**Selecting from crystals that contain silicon by density**

Using revPBE+D3(BJ) in VASP, we calculate the density of 12 crystals that contain silicon one at a time until one reaches 4.92 g/cm³, within 0.20 g/cm³.

What we know beforehand is the mean atomic mass of every candidate, listed here:

```
candidate    structure  mean atomic mass (u)
SiC           wurtzite                 20.05
SiO          CsCl type                 22.04
TaSi2           P6_422                 79.04
MoSi2           I4/mmm                 50.71
Ni2Si             Pnma                 48.49
NiSi2         fluorite                 38.29
TiSi2             Fddd                 34.68
SiC        zinc blende                 20.05
GaIr3Si2        P6/mmm                117.09
MoSi2           P6_222                 50.71
SiO2            P3_221                 20.03
HfSiO4        I4_1/amd                 45.10
```

To decide which candidate to try, we rely on earlier results for crystals that contain silicon, in which those with a higher mean atomic mass mostly also have a higher density.

The first candidate is MoSi2 (I4/mmm), whose density comes out at 6.56 g/cm³. The value is too high. A lower mean atomic mass should help, so we take TiSi2, whose mean atomic mass is 34.68 u, and obtain 4.37 g/cm³. A straight line through the last two results puts the target at a mean atomic mass of about 38.71 u. Of the candidates left, NiSi2 comes nearest with 38.29 u, and it gives 5.01 g/cm³. We have therefore found the crystal in question and can stop here.